Picking a crystal by its volume per atom from crystals that contain gallium

Using PBE in GPAW, I calculate the volume per atom of 14 crystals that contain gallium one by one until one comes to 25.756 Å³, within 0.600 Å³.

For each candidate I already have the mean atomic mass, shown in the table below.

```
candidate,mean atomic mass (u)
NbGaTe2 (P-3m1),104.46
Ga2InAs3 (Cm),79.84
GaSb (I-4m2),95.74
GaIr2Sn (P-6m2),143.22
Li4Ga3InSe8 (R3m),61.47
Al2GaAs2P (P1),50.75
ScTaAlGaSi2 (C2),63.13
Ga3InSb4 (Pmm2),101.38
AlGaPN (Pmm2),35.42
YGaN2 (P3m1),46.66
AlGaTe3 (C2/m),95.90
LiYGa4 (P-6m2),62.46
Mn3GaN (Pm-3m),49.71
AlGaIn4Sb3As3 (Cm),95.50
```

Among crystals that contain gallium, earlier results show that a higher mean atomic mass mostly comes with a larger volume per atom. So I use the mean atomic mass to decide which candidate to try.

The first candidate is Al2GaAs2P, and its volume per atom comes out as 22.782 Å³. Too low. The next candidate should have a higher mean atomic mass, so I pick ScTaAlGaSi2 (63.13 u), which gives 16.636 Å³. This does not follow the rule of thumb: the result for ScTaAlGaSi2 is further from the target. So mean atomic mass is not everything, and the search goes on. I need a higher value, so I go to a crystal with a higher mean atomic mass. For NbGaTe2, with 104.46 u, I get 25.194 Å³. So this crystal is the one I wanted, and I stop here.